ZnIn2SnO6 (P-6m2): the pressure at which a target lattice parameter c is reached

Sought is the pressure at which ZnIn2SnO6 (P-6m2) has a lattice parameter c of 11.695 Å (within 0.030 Å). Calculations with PBE in VASP are used for this. Runs can be performed at the following settings only: 0, 5, 10 and 15 GPa.

At 0 GPa, a value of 12.086 Å is found in the first run. Because pressure usually shortens the lattice parameters, a value that is too high indicates on which side the next setting should lie. The setting 10 GPa was taken and yielded 11.694 Å. With this, the target of 11.695 Å is met within the tolerance, and the search is ended.